Target: a minimum direct gap of 2.63 eV within 0.10 eV, among 15 films with (110) faces. Each candidate is calculated in turn with PBE in the unnamed code. For each candidate, the mean nearest-neighbour distance from earlier calculations is as follows.

| candidate | crystal structure | film | mean nearest-neighbour distance (Å) |
|---|---|---|---|
| Sc3InN4(110) | P4/mmm | 6.8 Å | 2.214 |
| NaLaO2(110) | – | 8 Å, La at the surface | 2.298 |
| V2Cd2O7(110) | C2/m | 11.1 Å | 1.815 |
| TiO2(110) | C2/m | 3.6 Å | 1.820 |
| HfPtSe2S2(110) | Imm2 | 5.3 Å | 2.423 |
| BaS(110) | rock salt | 13.7 Å | 3.081 |
| Al2SbP(110) | – | 8 Å, Sb at the surface | 2.413 |
| SiO2(110) | C222_1 | 4.4 Å | 1.638 |
| PbSe(110) | rock salt | 11.0 Å | 2.987 |
| HfSnO4(110) | I4_1/amd | 9.6 Å | 2.000 |
| AlN(110) | zinc blende | 6.2 Å | 1.832 |
| AlAs(110) | zinc blende | 4.1 Å | 2.411 |
| Sc4InN5(110) | I4/mmm | 6.8 Å | 2.209 |
| ZnGeP2(110) | I-42d | 9.7 Å | 2.331 |
| Pb5Se3S2(110) | C2/m | 4.1 Å | 2.734 |

For films with (110) faces, earlier results link a larger mean nearest-neighbour distance mostly to a smaller minimum direct gap. The search uses this to choose candidates.

First candidate: SiO2(110), giving 5.42 eV.

To bring the value down, HfPtSe2S2(110) with a larger mean nearest-neighbour distance (2.423 Å) is calculated next: 0.33 eV.

The last two results, joined by a straight line, reach the target at a mean nearest-neighbour distance of about 2.068 Å. Of the remaining crystals, HfSnO4(110) with 2.000 Å is closest. It gives 1.96 eV.

To bring the value up, V2Cd2O7(110) with a smaller mean nearest-neighbour distance (1.815 Å) is calculated next: 2.69 eV.

The result is within the tolerance, and this crystal is the one sought.